Search of crystals of space group P-4m2 for a wanted formation energy

The question was which of 11 crystals of space group P-4m2 has a formation energy of -0.3356 eV/atom, within 0.0300 eV/atom. The formation energy was calculated with SCAN+rVV10 in VASP 6.6.1, for one candidate at a time. For each candidate the volume per atom was known beforehand from earlier calculations, as shown in the following table.

```
candidate,volume per atom (Å³)
LiIn3Sb2Te2,33.45
MgZn3Se4,23.23
Al3CuAs2Se2,22.00
Pb2SeS,37.08
In2BiAs,32.52
In2BiSb,36.02
Al3CuAs2S2,20.29
NaIn3Sb2Te2,36.09
In3AuSb2Te2,33.25
Zn3HgSe4,23.85
Al3CuAs2Te2,24.66
```

The candidates were chosen with the help of earlier results for crystals of space group P-4m2, in which a larger volume per atom mostly goes together with a higher formation energy.

The search was started with MgZn3Se4, which gave -0.9192 eV/atom.

To bring the result up, Pb2SeS was taken next, as its volume per atom of 37.08 Å³ is larger. It gave -0.3171 eV/atom.

This lies within the tolerance, and the search was stopped after two runs, with this crystal as the result.